**LiGaGe (P6_3mc): adjusting biaxial strain in the (0001) plane to reach a given mean nearest-neighbour distance**

The aim is to find the biaxial strain in the (0001) plane at which LiGaGe (P6_3mc) has a mean nearest-neighbour distance of 2.619 Å to within 0.004 Å, using rSCAN in GPAW. Calculations can only be run at the following settings: -2, -1, 0, +1 and +2 %.

A first calculation at 0 % yields 2.599 Å. At this stage the value is too low. Given that stretching a crystal usually moves its atoms apart, the next setting is +2 %, at 2.641 Å. A straight line through the last two runs reaches the target at about +1.0 %. The nearest available setting is +1 %, which gives 2.620 Å. This is close enough to 2.619 Å, and the search ends after three runs.